Search for the strain along [110] under uniaxial stress that yields a specified minimum optical phonon frequency in Ta3Mo3N4 (P4mm)

The question addressed here is which strain along [110] under uniaxial stress yields a minimum optical phonon frequency of 26.9 cm⁻¹ for Ta3Mo3N4 (P4mm), within 0.8 cm⁻¹. It is answered by SevenNet-0 calculations in SevenNet. The set of settings for which runs are possible is limited to -0.5, 0, +0.5 and +1 %.

Starting at 0 %, the calculation yields 32.7 cm⁻¹.

With the value too high and the direction of change not yet known, a second setting, +0.5 %, is tried. This gives 28.8 cm⁻¹.

Although the last step was in the correct direction, it was too small. A run at +1 %, further along, yields 24.6 cm⁻¹.

The results for +0.5 % and +1 %, two adjacent settings, lie on either side of 26.9 cm⁻¹, and both lie outside the tolerance. +0.5 % gives the closest value, 28.8 cm⁻¹. A linear estimate between the two results places the target at about +0.73 %.